The share of Ge replaced by Sn at which Si7Ge3C2 (Cm) attains a density of states near the Fermi level of 0.15 states/eV per atom, within 0.01 states/eV per atom, is sought through calculations with r2SCAN in VASP. The runs are restricted to 0, 33.3, 66.7 and 100 %.

At 33.3 % the result is 0.09 states/eV per atom. The result falls short of the target, and a single run fixes no direction, so a trial at 100 % is made, giving 0.23 states/eV per atom. By a straight line through the two latest runs, the target lies at about 62 %, so 66.7 % is next, giving 0.15 states/eV per atom. The target of 0.15 states/eV per atom is thus met within the tolerance.

All runs are summarized below in the order in which they were carried out.

| share replaced (%) | DOS within 0.4 eV of the Fermi level (states/eV per atom) |
|---|---|
| 33.3 | 0.09 |
| 100 | 0.23 |
| 66.7 | 0.15 |